Which of 11 films that contain indium has a surface energy of 0.22 J/m², within 0.03 J/m²? The candidates were calculated one at a time with MACE-MPA-0 in MACE to answer this. The following table gathers the mean nearest-neighbour distance of the candidates, taken from earlier calculations.

```
candidate          crystal structure    film  mean nearest-neighbour distance (Å)
Al5InAs3P3(010)                   Cm  17.9 Å                                 2.41
Y2ScInN4(010)                     Cm   8.4 Å                                 2.21
In2TlP3(11-20)                  P3m1   6.3 Å                                 2.55
ScInO3(001)                     C2/m   6.6 Å                                 2.13
Ga2InSbAs2(11-20)               P3m1   4.3 Å                                 2.51
Al3GaInAs5(11-20)                R3m   8.2 Å                                 2.47
In2Ni3Au(100)                   I4mm   5.8 Å                                 2.52
InS(010)                        Pnnm   5.3 Å                                 2.69
Al3In2Sb5(11-20)                 R3m   6.8 Å                                 2.70
In2Ni2Au(11-20)                 P3m1   4.3 Å                                 2.58
InTe(10-10)                NiAs type   3.7 Å                                 3.02
```

Since earlier results for films that contain indium mostly pair a larger mean nearest-neighbour distance with a lower surface energy, candidates were chosen with this in mind. The first candidate is InS(010), whose surface energy comes out as 0.54 J/m². To bring the value down, the search moves to a larger mean nearest-neighbour distance and takes Al3In2Sb5(11-20) (2.70 Å), which gives 0.43 J/m². The value is too high, which points to a crystal with a larger mean nearest-neighbour distance, and InTe(10-10), whose mean nearest-neighbour distance is 3.02 Å, yields 0.21 J/m². This is the crystal that was sought, and the search ends here.